## Pressure as a control parameter for the band gap of SiSn3O8 (P2/m)

Aim of this experiment: find the pressure that brings the band gap of SiSn3O8 (P2/m) to 4.35 eV (tolerance 0.05 eV). Method: HSE06@PBE, as implemented in GPAW. We took the crystal structures from an earlier relaxation with r2SCAN. In this protocol, the allowed settings are fixed to 0, 5, 10 and 20 GPa. Intermediate settings cannot be run.

The starting point is 0 GPa, with a result of 3.30 eV. Because the opening run was made at an extreme setting and already gave a value that is too low, the search can only move in one direction. We continue with 10 GPa, which yields 3.82 eV. Drawing a straight line through the last two results, we expect the target near 20.2 GPa. The closest setting we can use is 20 GPa. It gives 4.38 eV. That is close enough to the target, and no further run is needed.